The runs below search for the biaxial strain in the (0001) plane that gives InAlN2 (P3m1) a density of 5.461 g/cm³, allowing 0.006 g/cm³ either way. They were done with PBEsol in VASP 6.6.1. Within this data set, results can only be looked up at -0.5, 0, +0.5 and +1 %.

The search starts at +0.5 %, where the result is 5.425 g/cm³.

The value so far is too low. Since stretching a crystal usually lowers its density, the next run uses 0 %, which gives 5.463 g/cm³.

The target is met at 0 %, with a result of 5.463 g/cm³. This took two runs.